Goal of this workflow: a band gap of 4.312 eV (within 0.007 eV) for Hf2GeO6 (C2), reached by adjusting the biaxial strain in the (100) plane. Each run is a PBE calculation in VASP 6.6.1. Calculations are possible at 0, +1.2, +2.4 and +3.6 %, and at no other settings.

Our first setting is 0 %, which gives 4.343 eV.

With the first run at the end of the range already too high, every remaining candidate lies on one side. The workflow picks +1.2 % and obtains 4.314 eV.

This meets the target within the tolerance. The search took two runs in total.